This entry determines the thickness of a film with (11-20) faces at which CoAg (WC type) attains a work function of 4.516 eV, within a tolerance of 0.010 eV. The calculations use PBEsol and were run in GPAW. Only the settings 4, 5.3, 6.7 and 8 Å are accessible to calculation.

The search begins at 8 Å, where the value obtained is 4.304 eV. The next run uses 6.7 Å and gives 4.411 eV. It was chosen because the first run, at a setting at one end of the range, had given a value that was too low, which left only settings on one side. Although the change moved toward the target, it fell short, so the search proceeds further, to 5.3 Å. The result there is 4.415 eV. Proceeding further in the same direction, the next run is made at 4 Å. It gives 4.518 eV. This result agrees with the target of 4.516 eV within the tolerance, and the search ends after four runs.